We want the volume per atom of LiVF4 (I4_1md) to come to 11.01 Å³, within 0.04 Å³, by changing the biaxial strain in the (100) plane. Calculations with PBEsol in Quantum ESPRESSO 7.5 show when it does. The choice is limited to 0, +1.2, +2.4 and +3.6 %, the only settings at which runs can be made.

We start at 0 % and get 10.71 Å³. Because stretching a crystal usually gives it more volume, a value that is too low points to +1.2 %. That run gives 10.90 Å³. Draw a straight line through the last two results: it hits the target near +1.9 %. The nearest setting we can use is +2.4 %, and it gives 11.10 Å³. The target of 11.01 Å³ lies between the results for +1.2 % and +2.4 %, yet both miss the tolerance. We therefore report +2.4 %, the closer one, with 11.10 Å³. Drawing a line between the two results, we would reach the target near +1.9 %.